The aim here is to find the biaxial strain in the (0001) plane for which ZnO (wurtzite) has a mean nearest-neighbour distance of 1.978 Å, within 0.001 Å, using PBE+D3(BJ) calculations in VASP 6.6.1. Runs are limited to -1.5, -0.75, 0, +0.75 and +1.5 %, and no intermediate settings are available.

At +1.5 %, the starting point, the result is 2.000 Å.

Physically, stretching a crystal usually moves its atoms apart. As the value so far is too high, the next run was made with 0 %, which yields 1.988 Å.

A linear estimate from the last two results places the target near -1.25 %. We therefore run at -1.5 %, the closest available setting, and obtain 1.978 Å.

The deviation from the target is now within the tolerance. In all, three runs were made.